Screening crystals that contain selenium by band gap

Here is the search for a band gap of 0.93 eV, within 0.10 eV, among 12 crystals that contain selenium. The band gap was calculated for one candidate at a time, with HSE06 in VASP 6.6.1. I should mention that the crystal structures were relaxed beforehand with LDA, not with the method used here. The table below lists each candidate together with its mean atomic mass, known beforehand.

```
candidate    structure  mean atomic mass (u)
Hg4SeS3           P3m1                122.19
Cs4WSeO6            P3                 74.20
MnSe             I-4m2                 66.95
NaAgSe          P4/nmm                 69.94
Nb2Se5            Pmmn                 82.95
ZnCdTeSe           R3m                 96.09
CdHgSeS           P3m1                106.01
Sc2GeTe2Se2       Imm2                 82.24
Cd4Se3S             Cm                 89.83
HgCdSe2          P-4m2                117.74
Hg2TeSe           P3m1                151.94
Mg4Se3S            R3m                 45.77
```

Within crystals that contain selenium, earlier results point to a smaller band gap for those with a higher mean atomic mass in most cases, so I used that as a guide.

The search began with Cs4WSeO6, giving 3.70 eV. Too high, so I moved to a crystal with a higher mean atomic mass, namely Hg4SeS3 (122.19 u), which gave 0.25 eV. A straight line through the last two results puts the target at a mean atomic mass of about 112.73 u. Of those left, HgCdSe2 comes nearest with 117.74 u, and it gave 0.76 eV. Since the result is below the target, I picked CdHgSeS, whose mean atomic mass is lower, at 106.01 u. It came out at 0.90 eV. So this is the crystal in question, and the search ended after four runs.